I looked for a crystal among 10 crystals of two elements whose band gap is 1.1 eV, allowing 0.2 eV either way, using PBE+D3 in GPAW on one candidate at a time. The crystal structures were relaxed beforehand with PBE, not with the method used here.

Below are the candidates with their known mean atomic mass.

| candidate | mean atomic mass (u) |
|---|---|
| BeO (P4_2/mnm) | 12.51 |
| In2O3 (R-3c) | 55.53 |
| AgAu (Fd-3m) | 152.42 |
| SiO2 (rutile) | 20.03 |
| BaSi (Cmcm) | 82.71 |
| Si3N4 (I-43d) | 20.04 |
| Sn3Sb4 (P6_3/m) | 120.45 |
| Ag3Sn (Pmmn) | 110.58 |
| AlN (P6_3/mmc) | 20.49 |
| K3P (P6_3/mmc) | 37.07 |

Earlier results for crystals of two elements show that those with a higher mean atomic mass mostly have a smaller band gap. I use this to guide the choice.

The first run, on Ag3Sn, gives 0.0 eV.

Too low, so I move to a lower mean atomic mass and pick BaSi (82.71 u). The result is 0.0 eV.

The value falls short, so the next candidate is In2O3, with the lower mean atomic mass of 55.53 u. I get 1.0 eV.

This crystal meets the target within the tolerance, and I stopped after three runs.